The aim is to establish, by PET-OMat-S calculations in UPET, the strain along [1-100] under uniaxial stress at which the volume per atom of Zn3CdS4 (P3m1) equals 21.71 Å³ to within 0.02 Å³. For this study, calculations are possible at -2.4, -1.2, 0, +1.2 and +2.4 % and at no other setting.

At 0 % the result is 21.61 Å³. The value so far is too low. Since stretching a crystal usually gives it more volume, the next setting is +1.2 %, on the side this indicates. It gives 21.72 Å³.

The value falls within tolerance, which concludes the search after two runs. For exactly 21.71 Å³, interpolation between the runs gives a setting of about +1.09 %.